Which of 11 crystals of three elements has an effective hole mass of 0.444 mₑ, within 0.040 mₑ? The effective hole mass is calculated with r2SCAN in VASP 6.6.1, one candidate at a time. Table of minimum direct gaps for the candidates, taken from earlier calculations:

| candidate | structure | minimum direct gap (eV) |
|---|---|---|
| Y4InN5 | R-3m | 1.59 |
| In2AsP | P-4m2 | 0.53 |
| TlCdI3 | Cmcm | 2.58 |
| YAl3N4 | Pm-3m | 2.21 |
| MgSc2S4 | spinel | 2.00 |
| HfNiSi | half-Heusler | 1.42 |
| TlCu2Br3 | Cmcm | 2.21 |
| CaAs2C | R-3m | 0.92 |
| In2Sn2O7 | Fd-3m | 1.06 |
| LuScO3 | R-3c | 3.51 |
| ZrTi3O8 | Immm | 2.51 |

Within crystals of three elements, earlier results suggest that a larger minimum direct gap mostly means a larger effective hole mass. Candidates picked with that in mind.

For LuScO3, taken first, the calculated effective hole mass is 0.866 mₑ. Too high, so next a crystal with a smaller minimum direct gap: TlCdI3 (minimum direct gap 2.58 eV), which gives 0.891 mₑ. The result for TlCdI3 moved away from the target, against the rule of thumb, so minimum direct gap is not all that counts. Carrying on. Going to a smaller minimum direct gap because the value is too high: MgSc2S4, minimum direct gap 2.00 eV, result 0.595 mₑ. The last two results, joined by a straight line, meet the target at a minimum direct gap of about 1.70 eV. Of the remaining crystals, Y4InN5 (1.59 eV) is closest. It gives 0.476 mₑ. This is the crystal sought (target 0.444 mₑ). Search stopped after four runs.